Picking one of the crystals that contain germanium by its density

Among 15 crystals that contain germanium, we want one whose density is 10.1 g/cm³, within 0.2 g/cm³. The density comes from PBEsol calculations in Quantum ESPRESSO 7.5, one crystal at a time.

The table below lists the known mean atomic mass of each candidate.

```
candidate       structure  mean atomic mass (u)
Y2GeS4              I-4m2                  54.1
SrTi2GeO6          P4/mmm                  35.2
MnPdGe              P-62m                  78.0
CoNi3SiGe3             Pm                  60.1
LiNi2Ge           Heusler                  49.2
TiNiGe               Pnma                  59.7
Mo3Ge               Pm-3n                  90.1
CrGe                P2_13                  62.3
NiGe                 R-3m                  65.7
GeO2             fluorite                  34.9
VGeH                P-6m2                  41.5
ScAuGe       half-Heusler                 104.9
MgIn2GeO6          P4/mmm                  42.3
TiNbSi2Ge2             C2                  57.0
Ti2NbSi4Ge2          C222                  49.6
```

We use a trend from earlier results. In crystals that contain germanium, a higher mean atomic mass usually comes with a higher density.

The search begins with GeO2, which gives 6.4 g/cm³. Too low. We move to a higher mean atomic mass and choose MnPdGe, whose mean atomic mass is 78.0 u. The result is 9.1 g/cm³. The linear estimate for the mean atomic mass is about 94.0 u. No crystal left matches it exactly. Mo3Ge comes closest with 90.1 u and gives 10.1 g/cm³. The search ends here, after three runs. This is the crystal we looked for.